Selecting the share of P replaced by Sb for a given transverse speed of sound in LiZnP (half-Heusler)

For LiZnP (half-Heusler), the share of P replaced by Sb is to be found at which the transverse speed of sound equals 2.60 km/s within 0.06 km/s. To this end, a series of calculations is performed in SIESTA with PBEsol. Runs were possible at 0, 25, 50, 75 and 100 % only, and the discussion below is confined to these settings.

A first run is made at 50 %, yielding 3.02 km/s. As the value exceeds the target and the direction of change is not yet known, a second run is carried out at 100 %. It gives 2.46 km/s.

With the target bracketed by the runs at 50 % and 100 %, the next setting, 75 %, is taken from between them. It yields 2.60 km/s. With this result, the target of 2.60 km/s is met within the tolerance, and the search concludes after three runs.